### How we picked a crystal by its ionisation energy from films that contain selenium

The search ran over 15 films that contain selenium, looking for an ionisation energy of 6.0 eV within 0.1 eV. Candidates were calculated one after another with PBE in CP2K. Earlier calculations had already given us the band gap of all the candidates. They are listed here.

| candidate | crystal structure | film | band gap (eV) |
|---|---|---|---|
| AgSnSe2(11-20) | R-3m | 8.1 Å | 0.3 |
| GeSnTeSe(11-20) | R3m | 4.2 Å | 1.0 |
| ZnSe(10-10) | wurtzite | 7.0 Å | 1.8 |
| Nb2Se3(010) | P2_1/m | 5.2 Å | 0.3 |
| Zn6Se5S(010) | Cm | 18.1 Å | 1.6 |
| CdHgSeS(11-20) | – | 9 Å, S at the surface | 1.1 |
| AlAgSeS(010) | Cc | 8.2 Å | 1.7 |
| Cs3Na6B3Se2O7(100) | – | 9 Å, Se at the surface | 1.6 |
| Hf3Se2O4(101) | – | 9 Å, Se at the surface | 1.5 |
| KIn2AgSe2(11-20) | P-3m1 | 4.1 Å | 0.9 |
| SnPb4Te4Se(11-20) | R3m | 6.9 Å | 0.5 |
| Cd2SeS(11-20) | P3m1 | 8.6 Å | 1.7 |
| SnPbSeS(11-20) | R3m | 8.5 Å | 1.1 |
| Sn4PbTe4Se(100) | I4mm | 4.5 Å | 1.0 |
| HgCdSe2(100) | Pmn2_1 | 11.0 Å | 0.9 |

The choice was guided by earlier results for films that contain selenium, where those with a larger band gap mostly also had a higher ionisation energy.

1. We picked CdHgSeS(11-20) to start with, and it came out at 5.7 eV.
2. The value was too low. Next came Hf3Se2O4(101), a crystal with a larger band gap (1.5 eV), and it gave 5.9 eV.

That matched 6.0 eV, which made this the crystal we had been after.